The task is to find, among 8 crystals that contain gallium, a crystal whose mean nearest-neighbour distance is 1.86 Å within 0.03 Å. The calculations use PBEsol+D3(BJ) in SIESTA. They are done one candidate at a time. We already know the mean atomic mass of every candidate. It is listed below:

| candidate | structure | mean atomic mass (u) |
|---|---|---|
| Al3GaO6 | R3 | 24.67 |
| AlGaInN3 | Cm | 42.26 |
| Ga2O3 | C2/m | 37.49 |
| Ga2SeS | P-6m2 | 62.62 |
| Ga3P2N | P3m1 | 47.52 |
| GaIn4Sb5 | Imm2 | 113.78 |
| Ga7Sb4P3 | Imm2 | 76.29 |
| Ga2In2TeSe3 | Pm | 91.70 |

Earlier results for crystals that contain gallium show a trend. Those with a higher mean atomic mass mostly have a larger mean nearest-neighbour distance. We use this to guide the choice.

First candidate: Ga2SeS, with a mean nearest-neighbour distance of 2.40 Å. Above the target, so we move to a lower mean atomic mass. Al3GaO6 (24.67 u) yields 1.87 Å. This is the crystal we were looking for. Its result matches the target, 1.86 Å.